## Finding the pressure that gives Sr2CaMoO6 (Fm-3m) a set lattice parameter a

We want the pressure at which the lattice parameter a of Sr2CaMoO6 (Fm-3m) reaches 8.0865 Å, within 0.0070 Å. PBEsol calculations in Quantum ESPRESSO 7.5 answer this. Only a fixed set of settings is available: 0, 2, 4, 6 and 8 GPa.

At 0 GPa the calculation gives 8.2031 Å.

Physics points the way here: pressure usually shortens the lattice parameters. With the value too high, we pick 2 GPa. The result is 8.1616 Å.

Fit a straight line to the last two points. It predicts the target at about 5.6 GPa. At 6 GPa, the nearest setting, we obtain 8.0871 Å.

That is close enough to 8.0865 Å, and we stop here after three runs.